The task was to set the shear strain between [001] and [110] so that LiAl3 (Cu3Au type) had a minimum optical phonon frequency of 92 cm⁻¹, within 3 cm⁻¹. Calculations with CHGNet 0.3.0 in the chgnet package answered it. Runs were possible only at 0, +2.25, +4.5 and +6.75 %.

First we tried 0 %. That gave 149 cm⁻¹. The first run had used the setting at one end of the range. Its result was too high. Only settings on one side were left. The next was +2.25 %. It gave 141 cm⁻¹. The direction was right and the step too short. So we tried +4.5 %, further on. The value was 129 cm⁻¹. Still short of the target, but in the right direction. We continued to +6.75 %, which gave 90 cm⁻¹. This lay within the tolerance of the target, so we stopped.